### Ionisation energy across films with (110) faces: progress toward a match

Which of 13 films with (110) faces has an ionisation energy of 4.4 eV, within 0.1 eV? To answer this, we calculated the ionisation energy of the candidates one at a time, with PBE in VASP 6.6.1.

The band gap of each candidate is known from earlier calculations and is listed in the table below.

| candidate | crystal structure | film | band gap (eV) |
|---|---|---|---|
| SiC(110) | zinc blende | 7.8 Å, H-capped | 2.08 |
| PbSe(110) | rock salt | 19.8 Å | 0.30 |
| TlI(110) | rock salt | 12.6 Å | 2.10 |
| LiF(110) | rock salt | 12.9 Å | 6.10 |
| HgTe(110) | zinc blende | 7.0 Å | 0.70 |
| Ca4ZnO5(110) | I4/m | 10.6 Å | 2.25 |
| Li2BrCl(110) | P4/mmm | 16.0 Å | 5.36 |
| NaCl(110) | rock salt | 8.0 Å | 4.30 |
| Zn3SO2(110) | Cmc2_1 | 15.5 Å | 1.55 |
| GeSn(110) | zinc blende | 4.4 Å, H-capped | 1.40 |
| Y2Si2SO6(110) | – | 11 Å, S at the surface | 4.21 |
| Ge(110) | diamond | 10.2 Å, H-capped | 0.59 |
| CaHF(110) | half-Heusler | 5.8 Å | 3.70 |

Earlier results for films with (110) faces show that those with a larger band gap mostly also have a higher ionisation energy, and this was used to guide the choice of candidates. We began with SiC(110) and obtained an ionisation energy of 5.1 eV. This is too high, so we turned next to a crystal with a smaller band gap, namely Ge(110), whose band gap is 0.59 eV. It gave 4.4 eV. This is the crystal that was sought, so the search ended here after two runs.